## Minimum direct gap of TeSeO6 (R-3) as a function of strain along [0001] under uniaxial stress

At which strain along [0001] under uniaxial stress does the minimum direct gap of TeSeO6 (R-3) come to 3.22 eV, within 0.02 eV? The question is addressed by calculations with G0W0@HSE06, carried out in VASP. Before these calculations, all structures had been relaxed using r2SCAN. Runs can be carried out at -1.2, 0, +1.2 and +2.4 %, and at no other settings.

The search begins at 0 %, where the result is 3.35 eV. Too high a value after one run leaves the direction open, so +2.4 % is tried next and gives 3.08 eV. From a straight line through the latest two points, the target is expected at about +1.2 %. The next run therefore uses +1.2 %, the closest available setting, and yields 3.22 eV. This lies within the tolerance, and the search ends.

In order of execution, the runs are summarized in the table below.

| strain (%) | minimum direct gap (eV) |
|---|---|
| 0 | 3.35 |
| 2.4 | 3.08 |
| 1.2 | 3.22 |